**Finding the biaxial strain in the (100) plane at which W2Si3Ge (Amm2) reaches a target in-plane stress**

We want an in-plane stress of -8.48 GPa for W2Si3Ge (Amm2), within 2.00 GPa. The setting to change is the biaxial strain in the (100) plane. All runs are PBEsol calculations in VASP. The available settings are -3, -1.5, +1.5 and +3 %. Runs at any other setting are not possible.

We begin with +1.5 % and obtain 7.65 GPa. The last run gives a value that is too high. The next setting follows from the fact that more stretching needs more tensile stress. It is -3 %, and it gives -20.20 GPa. The linear estimate from the last two runs is about -1.1 %. The closest setting we can use is -1.5 %. There the result is -9.23 GPa. The result lies within the tolerance of the target value. We stop.